Objective: one of 12 crystals that contain zinc with a mean nearest-neighbour distance of 2.4211 Å, to within 0.0300 Å. Method: HSE06 in VASP, one candidate per run. The mean atomic mass of each candidate is known beforehand and listed below.

```
candidate          mean atomic mass (u)
ZnCdSn2Sb4 (I-4)                 112.78
MgZnS2 (R-3m)                     38.45
ZnPbTe2 (P-4m2)                  131.94
ZnAg2SnS4 (I-42m)                 66.01
ZnAg2SiS4 (I-4)                   54.68
Zn3CuS4 (P-43m)                   48.49
ZnHg2PbTe4 (R3m)                 148.02
BaZnO2 (R-3m)                     58.68
ZnPCN (Fdd2)                      30.59
ZnAlCdAgS4 (I-4)                  55.11
Zn2Si2As3P (C2)                   55.33
ZnHg2PbSe4 (R3m)                 123.71
```

Previous results for crystals that contain zinc establish a tendency for the mean nearest-neighbour distance to be larger where the mean atomic mass is higher. The search makes use of this.

Starting with ZnHg2PbTe4, the mean nearest-neighbour distance is 2.8212 Å.

Since the result is too high, the next candidate has a lower mean atomic mass. ZnCdSn2Sb4, with 112.78 u, gives 2.7274 Å.

This is above the target, so the next candidate has a lower mean atomic mass: ZnAg2SnS4, with a mean atomic mass of 66.01 u. It gives 2.4251 Å.

The crystal therefore matches the target of 2.4211 Å within tolerance, after three runs.